## Locating a crystal with a set band gap among crystals that contain lanthanum

The band gap of 9 crystals that contain lanthanum is calculated one candidate at a time, with r2SCAN+rVV10 in VASP 6.6.1, until one reaches 5.1 eV within 0.2 eV. Before these calculations, each structure was relaxed with r2SCAN.

The mean atomic mass of each candidate is already known:

| candidate | structure | mean atomic mass (u) |
|---|---|---|
| LaAl2BiO6 | Imm2 | 49.78 |
| La2YAl3O9 | P-3m1 | 39.44 |
| La2YAl3O9 | Cmmm | 39.44 |
| LaPt3B | P6/mmm | 146.99 |
| KLaSn2O6 | Fm-3m | 51.14 |
| La2AlFeO6 | P4/mmm | 45.66 |
| La2YAlO6 | C2/m | 48.97 |
| LaB2ClO4 | P-1 | 32.50 |
| LaScAl2O6 | P-3m1 | 33.38 |

Within crystals that contain lanthanum, earlier results show mean atomic mass and band gap mostly moving in opposite directions, a higher mean atomic mass with a smaller band gap. This guides the search.

Starting with La2YAl3O9 (Cmmm) gives a band gap of 3.8 eV.

The value falls short of the target, so the next candidate has a lower mean atomic mass. LaB2ClO4, at 32.50 u, gives 5.1 eV.

This meets the target within the tolerance, so the search ends here with this crystal.